The aim was to find, among 11 crystals with the rock-salt structure, a crystal whose lattice parameter a is 5.65 Å to within 0.05 Å. Each candidate was calculated separately using PBEsol in GPAW 26.7.0. Each candidate's mean atomic mass, which was available beforehand, is given below.

```
candidate  mean atomic mass (u)
CoO                       37.47
LaS                       85.48
NiSi                      43.39
LuSe                     126.97
KI                        83.00
BAs                       42.87
CuSe                      71.26
PtSe                     137.03
CeO                       78.06
NbAs                      83.91
FeSi                      41.97
```

As a guide, earlier results for crystals with the rock-salt structure suggest that a higher mean atomic mass usually goes with a larger lattice parameter a, and candidates are chosen on that basis. Starting with NiSi, the result is 4.69 Å. The value is too low. Moving to a higher mean atomic mass, the next candidate was LaS, with 85.48 u, and it gave 5.81 Å. Draw a straight line through the last two points. It reaches the target at a mean atomic mass of roughly 79.47 u. CeO, at 78.06 u, is the closest match left. It gives 4.92 Å. A linear estimate from the last two points places the target near a mean atomic mass of 84.15 u. The closest remaining candidate is NbAs, at 83.91 u, which yielded 5.21 Å. I have to report that the search did not turn up the crystal. From the data collected so far, and following the selection rule, its mean atomic mass ought to lie between 83.91 u and 85.48 u. No candidate that has not yet been tried sits in that window. For reference, the closest result was 5.81 Å for LaS.